Aim: find the share of Ti replaced by Nb at which TiC (rock salt) has a lattice parameter c of 4.402 Å (tolerance 0.008 Å). Method: PBEsol, run in VASP. Calculations are limited to the settings 0, 33.3, 66.7 and 100 %.

First run at 100 %: 4.447 Å.
An end setting was used first and its value is too high. Only one side is left to search, and 66.7 % comes next, with 4.397 Å.
This is close enough to 4.402 Å, so the search ends here, after two runs.
For exactly 4.402 Å, interpolation between the runs gives a setting of about 70.0 %.